Task: set the biaxial strain in the (0001) plane so that the band gap of Al4Se3S (P3m1) is 1.22 eV, within 0.02 eV. Method: revPBE+D3(BJ). Program: GPAW. The choice of setting is limited to -3, -1.5, 0, +1.5 and +3 %.

The first run, at 0 %, gives 1.13 eV. The value is too low. One run does not show the direction. A second run at -3 % gives 1.30 eV. A straight line through the last two runs reaches the target at about -1.6 %. The nearest available setting is -1.5 %. It gives 1.22 eV. The target 1.22 eV is met within the tolerance. The search ends here.

Each run described above appears in the table, in the order in which it was made.

```
strain (%)  band gap (eV)
0                    1.13
-3                   1.30
-1.5                 1.22
```